Search among crystals of four elements for a target minimum optical phonon frequency

Which of 12 crystals of four elements has a minimum optical phonon frequency of 62 cm⁻¹, within 3 cm⁻¹? The minimum optical phonon frequency is calculated with SevenNet-0 in SevenNet 0.13.0, one candidate at a time. The table gives the bulk modulus of every candidate from earlier calculations.

```
candidate           bulk modulus (GPa)
TiNbCr2C2 (P4mm)                   267
Y2SiGeO7 (Cm)                      129
La2FeMoSi2 (P-4m2)                  67
ZrHfC2O8 (I-4m2)                   189
InAg5AsO6 (P312)                   114
TiSi2SnO8 (Immm)                   231
Hf2Ti3NbN6 (Cm)                    277
Mn6GeSnC2 (P4/mmm)                 208
AlIn4BiP4 (Cm)                      49
ZrSi2SnO8 (Immm)                   230
InCuSeS (Cc)                        52
ZnCrAlFe (P4mm)                    114
```

For crystals of four elements, earlier results link a higher bulk modulus to a higher minimum optical phonon frequency in most cases. The choice follows this rule.

First candidate: AlIn4BiP4. Its minimum optical phonon frequency comes out as 37 cm⁻¹.

The result lies below the target, so InAg5AsO6 is tried next, as its bulk modulus is higher (114 GPa). It gives 11 cm⁻¹.

InAg5AsO6 gives a result further from the target, contrary to the rule of thumb. So more than bulk modulus matters. As the value is too low, ZrSi2SnO8 is calculated next, its bulk modulus being higher at 230 GPa. The result is 64 cm⁻¹.

The result is within the tolerance. This crystal is the one sought, found after three runs.